Runs with PBEsol in Quantum ESPRESSO 7.5 determine at which biaxial strain in the (100) plane the volume per atom of Ti2AlCo2Ir (Amm2) equals 13.023 Å³, within 0.010 Å³. Only the settings -0.75, 0, +0.75 and +1.5 % are available for runs.

At 0 %, the first calculation yields 13.105 Å³. Because stretching a crystal usually gives it more volume, a result that is too high points to −0.75 % as the next setting. That run gives 13.024 Å³. This value falls within the tolerance, and the search concludes.